Which of 12 crystals that contain calcium has a volume per atom of 30.282 Å³, within 0.700 Å³? The volume per atom is calculated with SevenNet-l3i5 in SevenNet, one candidate at a time. Already known for all candidates is the mean atomic mass, listed below.

| candidate | structure | mean atomic mass (u) |
|---|---|---|
| CaSc2SnO6 | R3 | 34.5 |
| Ca3Zr2O7 | I4/mmm | 34.6 |
| Ca3SbP | Pmm2 | 54.6 |
| Ca2SnTeO6 | C2/m | 42.2 |
| Ca2NbBiO6 | I4/m | 47.8 |
| BaCaMn2Bi4 | P4mm | 140.4 |
| Ca6Ti2ZnCoO12 | R32 | 29.7 |
| SrCa3Sc2Ru2O12 | R3 | 34.6 |
| Ca3HfTiO7 | I4mm | 38.2 |
| BaCaNb2O6 | P4/mmm | 45.9 |
| CaTi2PbSO5 | Amm2 | 45.5 |
| CaRuO3 | P6_3/mmc | 37.8 |

Earlier results for crystals that contain calcium show that those with a higher mean atomic mass mostly have a larger volume per atom, which helps guide the choice.

We start with CaSc2SnO6. Its volume per atom comes out at 12.802 Å³. That is too low, so a crystal with a higher mean atomic mass is next: BaCaMn2Bi4, whose mean atomic mass is 140.4 u. It gives 30.013 Å³. That matches 30.282 Å³ closely enough, so this crystal is the one.